Here 8 films with (010) faces that contain chlorine are searched for a surface energy of 0.27 J/m², within 0.01 J/m², with one candidate at a time calculated by PBEsol in Quantum ESPRESSO. The mean nearest-neighbour distance of each candidate is known from earlier calculations and is listed below.

| candidate | crystal structure | film | mean nearest-neighbour distance (Å) |
|---|---|---|---|
| Na2MnCl4(010) | Pbam | 5.9 Å | 2.525 |
| PbCl2(010) | Pnma | 4.5 Å | 2.769 |
| ZnCl2(010) | Pna2_1 | 7.8 Å | 2.201 |
| KClO3(010) | P2_1/m | 8.4 Å | 1.737 |
| K3Na2Cl5(010) | Immm | 9.1 Å | 2.925 |
| Zn2NCl(010) | Pna2_1 | 10.9 Å | 1.974 |
| BaCSNCl(010) | P2_1/m | 11.4 Å | 1.961 |
| Li2AgCl3(010) | Immm | 5.2 Å | 2.494 |

Among films with (010) faces that contain chlorine, a larger mean nearest-neighbour distance has mostly gone with a lower surface energy in earlier results, and this guides the search.

1. To begin with, K3Na2Cl5(010) is calculated and yields 0.12 J/m².
2. Since the result is too low, the next candidate has a smaller mean nearest-neighbour distance. This is Na2MnCl4(010), at 2.525 Å, and it gives 0.26 J/m².

The crystal thus meets the target within the tolerance, and the search ended.